This section searches for the thickness of a film with (10-10) faces that brings the work function of NbCu (NiAs type) to 4.70 eV, within 0.02 eV. All runs use PBEsol in VASP 6.6.1. We can only run the calculations at 3.4, 6.9, 10.3 and 13.8 Å.

The search starts at 10.3 Å, where the result is 4.75 eV.

The value lies above the target. Since a single run does not tell us the direction, we try 13.8 Å next and obtain 4.77 eV.

We reverse the direction and run at 6.9 Å, on the other side, which gives 4.70 eV.

This meets the target of 4.70 eV within the tolerance, and the search finishes after three runs.